At which biaxial strain in the (111) plane does the Fermi velocity of AlCo (CsCl type) come to 3.19 ×10⁵ m/s? The tolerance is 0.01 ×10⁵ m/s. To answer this, I ran r2SCAN calculations in the unnamed code. Results can be computed for 0, +0.75, +1.5 and +2.25 %, but not for any other setting.

The first run, at 0 %, gives 3.27 ×10⁵ m/s.

A value above the target at the end of the range leaves only one direction open. The run with +0.75 % comes next and gives 3.19 ×10⁵ m/s.

This result is within the tolerance of the target. The search ends here.